Target: an ionisation energy of 4.40 eV, within 0.20 eV, among 12 films that contain silicon. Each candidate is calculated in turn using HSE06@PBE in GPAW. The geometries used were relaxed with r2SCAN in advance.

The band gap of each candidate, from earlier calculations, is listed below.

```
candidate        crystal structure              film  band gap (eV)
Si2Ge(100)                    Imm2   7.8 Å, H-capped            1.9
SiGe2(100)                    C2/m  11.9 Å, H-capped            1.6
SiGeO4(001)                   P2/c             4.7 Å            5.9
Li2SiO3(110)                Cmc2_1             9.2 Å            6.2
SiGe3(010)                    Imm2  13.1 Å, H-capped            1.0
Si4GeSn(11-20)                P3m1   6.1 Å, H-capped            2.1
Cs2SiF6(110)                 Fm-3m             6.3 Å            8.4
HfSiO4(010)                   Cmmm             9.8 Å            3.1
Si3Ge2(001)                   C2/m   5.4 Å, H-capped            3.0
SiGe5(100)                   I-4m2   8.0 Å, H-capped            1.8
LaTaSiGeO8(100)              I-4m2             3.5 Å            3.9
Si2SnN4(010)                P2_1/m             6.1 Å            1.8
```

For films that contain silicon, earlier data link a larger band gap to a higher ionisation energy in most cases, and this steers the selection.

The search starts with Cs2SiF6(110), which gives 9.47 eV. As the value is above the target, Si4GeSn(11-20) is chosen next for its smaller band gap of 2.1 eV. It yields 5.16 eV. Drawing a straight line through the last two points gives a band gap of roughly 1.0 eV. Nearest among the rest is SiGe3(010) (1.0 eV), yielding 4.52 eV. Close enough to 4.40 eV, so this crystal is the one looked for.